The question is which of 11 films with (110) faces has an electron affinity of 4.494 eV, within 0.100 eV. The electron affinity is calculated for one candidate at a time with PBEsol in VASP. The band gap of each candidate, known from earlier calculations, is listed in the table below.

| candidate | crystal structure | film | band gap (eV) |
|---|---|---|---|
| LiTeH(110) | Pmc2_1 | 11.2 Å | 2.2 |
| InAs(110) | zinc blende | 10.7 Å | 0.6 |
| InAgSe2(110) | I-42d | 12.9 Å | 0.8 |
| MgV2O6(110) | C2/m | 9.8 Å | 2.5 |
| RbBr(110) | CsCl type | 14.4 Å | 3.7 |
| VCrO4(110) | Cmcm | 4.6 Å | 0.3 |
| InSb(110) | – | 12 Å, Sb at the surface | 0.6 |
| In2TeS(110) | Pmn2_1 | 7.8 Å | 0.8 |
| CdGeP2(110) | I-42d | 10.1 Å | 0.9 |
| PbO2(110) | rutile | 7.1 Å | 0.4 |
| GaP(110) | zinc blende | 3.8 Å | 1.8 |

Among films with (110) faces, a larger band gap has mostly been found together with a smaller electron affinity in earlier results. The choice of the next candidate was guided by this.

The first candidate is In2TeS(110), for which 4.687 eV is obtained. With the result above the target, CdGeP2(110) is calculated next, as its band gap of 0.9 eV is larger. This yields 4.484 eV. The search is complete at this point. The crystal sought is this one, found after two runs.